At which biaxial strain in the (0001) plane does the volume per atom of HgCdSe2 (R3m) come to 28.22 Å³ within 0.05 Å³? This was determined from a series of PBEsol calculations performed with GPAW 26.7.0. Runs are available at -3, -2, -1 and 0 % and at no other settings.

The first run, at 0 %, gives 28.53 Å³.

Given that stretching a crystal usually gives it more volume, and that the value found so far is too high, the search continues at −2 %. The result there is 27.91 Å³.

A linear estimate based on the last two points places the target near −1.0 %. We therefore ran at −1 %, the closest setting available, and obtained 28.22 Å³.

As this falls within the tolerance, the search stops, having taken three runs in total.